For NiSi2 (fluorite), the share of Ni replaced by Ru that gives a lattice parameter a of 5.582 Å, within 0.010 Å, is sought with optB88-vdW calculations in SIESTA. Only the settings 0, 25, 50, 75 and 100 % are available for runs.

A first calculation at 100 % yields 5.751 Å.

The first run used the extreme setting and gave a value that is too high, so only settings on one side remain. The next is 50 %, which gives 5.611 Å.

The step helped but fell short. A run further on, at 25 %, yields 5.540 Å.

The target of 5.582 Å lies between the results for 25 % and 50 %, the two neighbouring settings, and is matched by neither within tolerance, so no setting is found. 50 % is closest, with 5.611 Å. A linear estimate between them gives about 40 %.